Searching over pressure for a target mean nearest-neighbour distance in Mn2BiCl (P-6m2)

Using PBE in the unnamed code, I searched for the pressure that brings the mean nearest-neighbour distance of Mn2BiCl (P-6m2) to 2.8334 Å, within 0.0060 Å. Runs can be done at 0, 1.5, 3 and 6 GPa and at no other setting.

The first run, at 0 GPa, gave 2.8468 Å.

At this point the result was too high. It is known that pressure usually brings the atoms closer together, and that told me which side to search on. The next setting was 1.5 GPa, with a result of 2.8146 Å. This search ended without a match. 0 GPa and 1.5 GPa are next to each other among the available settings, and their results enclose 2.8334 Å, yet both fall outside the tolerance. I record 0 GPa as the closest, with 2.8468 Å. Interpolating linearly between them puts the target at about 0.6 GPa.